To find the biaxial strain in the (100) plane at which Ge2SiN4 (I-42d) has a density of 5.14 g/cm³ (within 0.01 g/cm³), I ran a series of PBEsol calculations with Quantum ESPRESSO. The choice is restricted to -2.25, -1.5, -0.75 and 0 %, since those are the only settings at which runs can be made.

A first calculation at -0.75 % comes out at 5.11 g/cm³. At this point the result is too low. We know that stretching a crystal usually lowers its density, so the search moves to -2.25 %, and that run gives 5.18 g/cm³.

Drawing a straight line through the two most recent points puts the target near -1.39 %, so the next run is at -1.5 %, the closest setting available, and it yields 5.14 g/cm³. This is close enough to the target of 5.14 g/cm³, and the search ends after three runs.

All of the runs mentioned so far are collected below, in the order in which they were made.

```json
[
  {"strain (%)": -0.75, "density (g/cm³)": 5.11},
  {"strain (%)": -2.25, "density (g/cm³)": 5.18},
  {"strain (%)": -1.5, "density (g/cm³)": 5.14}
]
```